# Searching crystals that contain hydrogen for a chosen band gap

The task is to pick from 9 crystals that contain hydrogen the one whose band gap is 2.4 eV, to within 0.1 eV. Each candidate in turn is calculated with PBE+D3(BJ), using the unnamed code.

The candidates and their known mean atomic mass are as follows.

```
candidate  structure  mean atomic mass (u)
NaHO          P4/nmm                  13.3
MgH2O2         P-3m1                  11.7
LiH3CS3       Pna2_1                  14.8
AsPH8F2           Cm                  12.7
ZnHgH3F         Amm2                  48.0
MgHgH3F         Amm2                  41.2
LiGeH3O3      Pna2_1                  16.3
MgCdH4O4        C2/m                  20.5
LiHO             R3m                   8.0
```

A guide for crystals that contain hydrogen: when the mean atomic mass is higher, the band gap is mostly smaller. Earlier results show this.

The first candidate is AsPH8F2. Its band gap comes out as 5.0 eV. The value is too high. Next comes MgHgH3F, whose mean atomic mass is higher, at 41.2 u. It gives 0.3 eV. Since the value is too low, the next candidate has a lower mean atomic mass. That is LiGeH3O3, with 16.3 u. Its result is 3.6 eV. We need to come down, so we choose MgCdH4O4, whose mean atomic mass is higher, at 20.5 u. This gives 2.5 eV. That matches the target of 2.4 eV. The search ends here.